Finding the pressure that gives AgIrW2 (Pmm2) a target mean nearest-neighbour distance

The aim is to find the pressure at which AgIrW2 (Pmm2) has a mean nearest-neighbour distance of 2.7469 Å (tolerance 0.0020 Å). Calculations were run with PBE in SIESTA 5.4.2. The available settings are limited to 0, 3, 6 and 12 GPa.

At 0 GPa, the starting point, the result is 2.7790 Å.

The value so far is too high. Since pressure usually brings the atoms closer together, the next run used 6 GPa, which gave 2.7618 Å.

A straight line through the last two runs reaches the target at about 11.2 GPa. The nearest available setting is 12 GPa, which gives 2.7464 Å.

The result falls within the tolerance, which completes the search.